For TiSiP2I2 (Pm), the aim is a density of 4.39 g/cm³, within 0.04 g/cm³. The pressure is varied, and each setting is calculated with r2SCAN+D3(BJ) in GPAW. The accessible settings are limited to 0, 0.5, 1 and 2 GPa.

A first run at 0 GPa gives 4.11 g/cm³. So far the value is too low. The relevant fact is that pressure raises the density. Accordingly, 1 GPa is tried next. Its result is 4.32 g/cm³. The value moved toward the target but did not reach it. A run further along, at 2 GPa, gives 4.50 g/cm³. A linear interpolation between the results for 1 GPa and 2 GPa reaches the target of 4.39 g/cm³ at about 1.39 GPa. That point lies between two available settings. Neither of them meets the tolerance. The closest result is 4.32 g/cm³, for 1 GPa.